## Finding the biaxial strain in the (0001) plane at which SiGe3O8 (R-3) has the density we want

Take SiGe3O8 (R-3). We change its biaxial strain in the (0001) plane until the density is 6.36 g/cm³, within 0.02 g/cm³. The calculations are PBEsol, done in VASP. Nothing between the listed points is computed. The available settings are -2.4, -1.2, 0, +1.2 and +2.4 %.

Start with 0 %. The value comes out at 6.19 g/cm³.

Right now we are too low. From physics, stretching a crystal usually lowers its density. So the next run should use -1.2 %. That run gives 6.30 g/cm³.

The last two runs define a straight line. That line reaches the target around -1.9 %. So we go to -2.4 %, which gives 6.41 g/cm³.

Look at -2.4 % and -1.2 %, which sit next to each other. The target 6.36 g/cm³ falls between their results. But neither one is close enough. Of the two, -2.4 % comes closest, at 6.41 g/cm³. Drawing a line between them, we would hit the target near -1.9 %.